Runs with PBE in the unnamed plane-wave code determine the biaxial strain in the (0001) plane at which ScInO3 (R3c) has a volume per atom of 12.01 Å³, within 0.03 Å³. Only the settings -4.5, -3, -1.5 and 0 % are available for this search.

At 0 %, the first calculation gives 12.57 Å³.

The value so far is too high. Since stretching a crystal usually gives it more volume, the search moves to -3 %, which gives 12.19 Å³.

The last two runs, joined by a straight line, point to about -4.4 %. The search takes -4.5 %, the nearest available, and obtains 11.99 Å³.

The value falls within the tolerance of the target, which ends the search.